We ask at which biaxial strain in the (001) plane the density of LaYAl2O6 (Imm2) reaches 5.66 g/cm³, within 0.01 g/cm³. We answer this with MACE-MPA-0 calculations in MACE. Calculations are available only at 0, +0.5, +1 and +1.5 %.

The initial setting is 0 %. It yields 5.78 g/cm³.

The result to date is too high. The next step follows from the fact that stretching a crystal usually lowers its density. Setting +1 % gives 5.70 g/cm³.

A straight line through the last two runs reaches the target near +1.50 %. The nearest available setting is +1.5 %. It gives 5.66 g/cm³.

The search is complete after three runs, as this result lies within the tolerance.